Among 12 crystals that contain iron, we look for one whose Debye temperature equals 501 K to within 8 K. The Debye temperature is calculated with PET-OMat-S in UPET, one candidate after another.

The table below gives the mean nearest-neighbour distance of every candidate, taken from earlier calculations.

| candidate | structure | mean nearest-neighbour distance (Å) |
|---|---|---|
| GaFe2N3 | Imm2 | 1.86 |
| MnFe2Co | R-3m | 2.45 |
| Zr2FeCu3 | R-3m | 2.61 |
| InFe6Si | R-3m | 2.39 |
| Fe5Ni3 | C2 | 2.45 |
| Fe2RuBiO6 | R3 | 2.03 |
| Fe4Ni | I4/m | 2.46 |
| FePb2 | rutile | 2.61 |
| MnFeC2O6 | R-3 | 1.48 |
| FeRu | CsCl type | 2.56 |
| MnFe6PdPt2 | P4mm | 2.56 |
| VAl2Fe4W | P4/mmm | 2.50 |

For crystals that contain iron, earlier results suggest that the mean nearest-neighbour distance and the Debye temperature tend to move in opposite directions: a larger mean nearest-neighbour distance mostly comes with a lower Debye temperature. This helps us choose among the candidates.

Our first choice is FePb2, for which we obtain 201 K. To raise the result, a candidate with a smaller mean nearest-neighbour distance is selected: GaFe2N3 (1.86 Å), giving 498 K. With this result inside the tolerance, we have found the crystal we were looking for.